To find the biaxial strain in the (110) plane at which the volume per atom of Mn2Al (I4/mmm) comes to 11.06 Å³, give or take 0.01 Å³, I did a series of PBEsol runs in the unnamed code. Runs are possible at -1, -0.5, 0, +0.5 and +1 % and at no other settings.

I began with 0 % and got 11.21 Å³. The result so far is too high. Since stretching a crystal usually gives it more volume, I moved to −0.5 %, which gives 11.13 Å³. From a linear estimate over the last two runs, the target should be near −0.94 %. The nearest setting I can use is −1 %: 11.06 Å³. That is close enough to 11.06 Å³, so I ended the search here.